### Determination of the pressure at which ZnCdSn2O4 (Imm2) attains a specified lattice parameter c

For ZnCdSn2O4 (Imm2), runs with r2SCAN+D3(BJ) in VASP were used to locate the pressure that gives a lattice parameter c of 8.0166 Å ± 0.0600 Å. Calculations are available only at the following settings: 0, 1.5, 3 and 6 GPa.

Starting at 0 GPa, the value obtained is 8.6324 Å.

As pressure usually shortens the lattice parameters, and the value obtained so far was too high, the search continued with 3 GPa. The result was 8.1295 Å.

The change was in the correct direction but too small, so the search continues to 6 GPa, which gives 7.8171 Å.

For this entry no available setting is accepted. The target, 8.0166 Å, falls between the results at 3 GPa and 6 GPa, two neighbouring settings, and neither is within the tolerance. The closest value, 8.1295 Å, comes from 3 GPa. On a straight line between the two results the target corresponds to about 4.1 GPa.